We searched for the biaxial strain in the (0001) plane that gave Li2Ga4PtRh (R-3m) a volume per atom of 14.26 Å³, within 0.03 Å³. The calculations used PBE in the unnamed plane-wave code. The answer had to come from runs at -1, 0, +1 and +2 %. Those were the only settings allowed.

We started at +1 %. The result was 14.64 Å³. Stretching a crystal usually gives it more volume. The value so far was too high, so this fixed the side to search. We ran -1 % and obtained 14.25 Å³. This was within the tolerance. The search stopped. Interpolating between the runs, exactly 14.26 Å³ would have been reached at about -0.95 %.